## Determination of the biaxial strain in the (010) plane at which Cs3I2Br (C2/m) attains a target density

The question addressed here was at which biaxial strain in the (010) plane the density of Cs3I2Br (C2/m) would equal 4.451 g/cm³ to within 0.008 g/cm³. It was answered with SevenNet-l3i5+D3(BJ) calculations in SevenNet 0.13.0. The grid of settings comprised 0, +1, +2 and +3 % only.

The search began at 0 %, where the value was 4.503 g/cm³. The result was too high. It is known that stretching a crystal usually lowers its density. The search therefore moved to +2 %, and this run gave 4.400 g/cm³. A linear estimate from the last two runs placed the target near +1.0 %, so the next run was made at +1 %, the closest available setting. It gave 4.451 g/cm³. This lay close enough to the target of 4.451 g/cm³, and the search stopped after three runs.